At which biaxial strain in the (0001) plane does the density of W4Te3Se5 (P3m1) come to 9.48 g/cm³, within 0.02 g/cm³? Calculations with rev-vdW-DF2, run in Quantum ESPRESSO 7.5, are used to settle this. The available settings are -1, 0, +1 and +2 %, and runs at any other setting are not possible.

The first run, at 0 %, gives 9.34 g/cm³.

The value obtained so far is too low. Because stretching a crystal usually lowers its density, the search moves to -1 %, which gives 9.48 g/cm³. This result lies within the tolerance around the target of 9.48 g/cm³, so the search stops here after two runs.